Looking through crystals of two elements to match a required effective electron mass

This search looked for a crystal among 12 crystals of two elements with an effective electron mass of 0.21 mₑ, within 0.01 mₑ. The effective electron mass was computed one candidate at a time, with WC in ABINIT 10.8.3. Earlier calculations had given the band gap for each candidate, as shown in the following table.

```
candidate     structure  band gap (eV)
Rb2Se      antifluorite            1.9
TlCl          rock salt            2.1
CdF2           fluorite            2.9
ZnS         zinc blende            2.0
SnO2              Fd-3m            1.5
SiO2              Fd-3m            5.6
CsAu          CsCl type            0.8
InCl          rock salt            1.0
NaBr          rock salt            4.0
RbBr          rock salt            4.3
LiCl          rock salt            6.3
SnO2             P3_121            1.8
```

The choice was guided by earlier results for crystals of two elements, in which a larger band gap was mostly found together with a larger effective electron mass.

The search began with SnO2 (Fd-3m). Its effective electron mass came out as 0.24 mₑ. Since the result was above the target, I moved to a smaller band gap and took InCl (1.0 eV). This gave 0.25 mₑ. The result for InCl moved away from the target, against the rule of thumb, which showed that the band gap was not all that mattered. The search continued. Because the result was too high, the search turned to a smaller band gap. CsAu, with a band gap of 0.8 eV, gave 0.21 mₑ. At 0.21 mₑ, CsAu was close enough to 0.21 mₑ, and the search was complete after three runs.